I wanted to know at which strain along [110] under uniaxial stress the minimum direct gap of BaF2 (fluorite) reaches 8.941 eV, within 0.005 eV. I answered this with calculations using HSE06@PBE in GPAW 26.7.0. All calculations start from structures that I relaxed earlier with PBEsol. Only the settings -1.5, 0, +1.5 and +3 % are open to calculation here.

The first run, at 0 %, gives 8.987 eV. Since the result is too high and one run cannot show the direction, I ran a second calculation at +3 %. The result is 8.897 eV. A straight line through the two latest runs points to about +1.5 %. The nearest available setting is +1.5 %, where I obtained 8.943 eV. With this result the search is finished, after three runs in total.